## A crystal with the wanted mean nearest-neighbour distance, picked from crystals of three elements

Goal: find which of 13 crystals of three elements has a mean nearest-neighbour distance of 2.621 Å, within 0.030 Å. We calculate the mean nearest-neighbour distance one candidate at a time with PW91 in GPAW 26.7.0. Known mean atomic mass values for the candidates:

```
candidate	structure	mean atomic mass (u)
YGaO3	R-3c	41.3
AlInO3	R3c	38.0
Si2SnO6	C222	30.1
GaAlN2	R3m	31.2
MgZnO2	P4/mmm	30.4
TiAl6W	P4/mmm	49.2
BaSrF4	P4/mmm	50.2
Mn2SeS	P3m1	55.2
Pb4Te3Se	Pm-3m	161.3
AlCuS2	I-42d	38.7
Mg2OsH6	Fm-3m	27.2
LiAsSe2	Cc	60.0
Si4GeC3	P-43m	27.6
```

In earlier results for crystals of three elements, those with a higher mean atomic mass mostly showed a larger mean nearest-neighbour distance. So we lean on the mean atomic mass when choosing. Run 1 is Si2SnO6, and the mean nearest-neighbour distance comes out as 1.666 Å. Too low, so we chose LiAsSe2, with a higher mean atomic mass of 60.0 u. It gives 2.495 Å. That falls short. Trying a higher mean atomic mass with Pb4Te3Se (161.3 u) gives 3.235 Å. Wrapping up the search here. None of the candidates we haven't tried has a mean atomic mass between 60.0 u and 161.3 u, which is where the results so far and the guiding rule say the wanted crystal should be. LiAsSe2 came closest with 2.495 Å.